Among 11 crystals that contain praseodymium, a crystal with a formation energy of -0.8080 eV/atom, within 0.0900 eV/atom, was sought. Candidates were calculated one after another with PBEsol in VASP.

The volume per atom of each candidate was already known from earlier calculations and is listed below.

```
candidate                  volume per atom (Å³)
LiPrSO (P4/nmm)                            16.0
Pr2TiZnO6 (Fm-3m)                          11.7
PrGaO3 (cubic perovskite)                  11.3
Pr3BePSe4 (P-43m)                          26.4
Pr2TaSbTe2 (P-4m2)                         26.6
Pr2SnPb2 (P4/mbm)                          29.8
Pr2MnN2Cl2 (I4/mmm)                        16.3
Pr3BePS4 (P-43m)                           23.5
PrAs (rock salt)                           25.9
Li2PrAl2 (P4/nmm)                          20.5
Pr2NiO4 (I4/mmm)                           12.5
```

Among crystals that contain praseodymium, earlier results had shown that a larger volume per atom was mostly accompanied by a higher formation energy. I used this to choose the next candidate. The search began with PrGaO3, which gave -2.6221 eV/atom. The result was too low. A candidate with a larger volume per atom was therefore chosen, PrAs at 25.9 Å³, and it gave -1.3975 eV/atom. Since the result was too low, the next candidate was chosen with a larger volume per atom. This was Pr2SnPb2 (29.8 Å³), which gave -0.4436 eV/atom. The last two results, joined by a straight line, pointed to a volume per atom of about 28.3 Å³. The nearest remaining candidate, Pr2TaSbTe2 with 26.6 Å³, gave -0.6385 eV/atom. To bring the value down, the search moved to a smaller volume per atom: Pr3BePSe4, with 26.4 Å³, gave -1.2833 eV/atom. The closest value obtained was -0.6385 eV/atom, for Pr2TaSbTe2. The results up to that point, read together with the rule used to choose candidates, indicated that the wanted crystal would have a volume per atom between 26.4 Å³ and 26.6 Å³. Because no remaining candidate had a volume per atom within that range, the search was concluded after five runs without a match.